**How to set the biaxial strain in the (0001) plane so that Nb3WTeSe7 (P3m1) reaches a chosen mean nearest-neighbour distance**

We want the biaxial strain in the (0001) plane at which Nb3WTeSe7 (P3m1) has a mean nearest-neighbour distance of 2.5851 Å, give or take 0.0010 Å. The runs below use r2SCAN+D3(BJ) in VASP. You can't pick an arbitrary value here. Runs are possible only at -1.5, -0.75, 0, +0.75 and +1.5 %.

The first run, at 0 %, gives 2.5960 Å. At this point the result is too high. The physics helps here: stretching a crystal usually moves its atoms apart. So -0.75 % is the sensible next step, and it returns 2.5907 Å. The linear estimate through the last two runs is about -1.54 %. Running the nearest setting, -1.5 %, gives 2.5857 Å. That meets the target within the tolerance, and the search ends here.